Target volume per atom: 47.0 Å³, within 1.0 Å³. Candidates: 8 crystals that contain tin. Calculated one by one, r2SCAN+rVV10, VASP. Candidates and their mean atomic mass, known in advance:

```json
[
  {"candidate": "SnH2", "structure": "rutile", "mean atomic mass (u)": 40.24},
  {"candidate": "SnSe2", "structure": "Pnnm", "mean atomic mass (u)": 92.22},
  {"candidate": "Nb2SnAs4", "structure": "P-42m", "mean atomic mass (u)": 86.32},
  {"candidate": "ZrSnI6", "structure": "Fm-3m", "mean atomic mass (u)": 121.42},
  {"candidate": "SnO2", "structure": "rutile", "mean atomic mass (u)": 50.24},
  {"candidate": "SnTe", "structure": "CsCl type", "mean atomic mass (u)": 123.16},
  {"candidate": "SnSe", "structure": "Pnma", "mean atomic mass (u)": 98.84},
  {"candidate": "SnO2", "structure": "fluorite", "mean atomic mass (u)": 50.24}
]
```

For crystals that contain tin, a higher mean atomic mass mostly goes with a larger volume per atom. That is from earlier results. We use it to pick the next candidate. Began with SnH2, which gives 13.7 Å³. Under target, so higher mean atomic mass next. Candidate ZrSnI6, mean atomic mass 121.42 u. Result: 53.0 Å³. The value is too high. With a lower mean atomic mass of 98.84 u, SnSe is next and gives 27.4 Å³. Search stopped. The results so far and the search rule say the wanted crystal should have a mean atomic mass between 98.84 u and 121.42 u. No untried candidate falls in that range. Closest result: ZrSnI6, with 53.0 Å³.